## Target longitudinal speed of sound in crystals that contain vanadium

Among 11 crystals that contain vanadium, the target is a longitudinal speed of sound of 6.66 km/s to within 0.20 km/s. Calculations use PET-OMAD-S in UPET and treat one candidate at a time.

The mean atomic mass of each candidate is already known and listed below.

| candidate | structure | mean atomic mass (u) |
|---|---|---|
| V2Si3Ge | Amm2 | 43.1 |
| VW | CsCl type | 117.4 |
| VAlRe2 | F-43m | 112.6 |
| VMo | CsCl type | 73.4 |
| V2W2BC3 | Cm | 64.6 |
| Ti2VB6 | R-3m | 23.5 |
| TiVSi2 | Cmmm | 38.7 |
| VFeSb | half-Heusler | 76.2 |
| Ba2VInO6 | P4/mmm | 53.6 |
| NbV2B6 | R-3m | 28.8 |
| HfVWC3 | P3m1 | 74.9 |

For crystals that contain vanadium, earlier results indicate that the longitudinal speed of sound is mostly lower where the mean atomic mass is higher. The choice of candidates follows this trend.

The first candidate is NbV2B6, with a longitudinal speed of sound of 9.46 km/s. That is too high, so a crystal with a higher mean atomic mass comes next: HfVWC3, with a mean atomic mass of 74.9 u. It gives 6.62 km/s. The search therefore ends: this is the crystal sought.